I tried to determine the strain along [001] under uniaxial stress at which MgS (rock salt) reaches a band gap of 2.554 eV, allowing a deviation of 0.009 eV. All runs were done with PBEsol in Quantum ESPRESSO 7.5. The settings available to me were 0, +1, +2 and +3 %, and no others.

I started at 0 % and got 2.734 eV.

Since I had started at one end of the range and the result was too high, I could only move in one direction. I chose +2 % next, and it gave 2.608 eV.

A linear estimate from the last two runs put the target at about +2.9 %. I could not use that value exactly, so I ran +3 % instead and obtained 2.553 eV.

Since this lies within the tolerance, I took it as the final result and stopped.